We look for a crystal with a reflectance at 589 nm of 9.7 %, give or take 0.7 %, among 11 crystals of three elements. Each candidate is calculated in turn with TASK in VASP. The crystal structures had been relaxed with HSE06 before these calculations. From earlier calculations, the minimum direct gap of each candidate is already known. The values are listed below.

```
candidate  structure  minimum direct gap (eV)
MgSiO3          Cmcm                    7.610
CuBSe2         I-42d                    2.109
Ba2SnO4       I4/mmm                    4.652
CaAg2S2        P-3m1                    1.978
MgSiAs2        I-42d                    2.130
SiC2N4         Pn-3m                    5.589
PbTiO3          P4mm                    4.035
Mg5ZnO6        P-6m2                    4.652
Mg5HgO6        P-6m2                    0.695
Ca2GeO4       I4/mmm                    5.538
MgSiO3           R-3                    8.984
```

In crystals of three elements, as earlier results show, the reflectance at 589 nm mostly decreases as the minimum direct gap becomes larger. This served as our guide in the search. The search begins with CaAg2S2. Its reflectance at 589 nm is 19.2 %. Since the value is too high, the next choice is Ba2SnO4, with a larger minimum direct gap of 4.652 eV. Its result is 9.3 %. This crystal is the one the search was after. Finding it took two runs in total.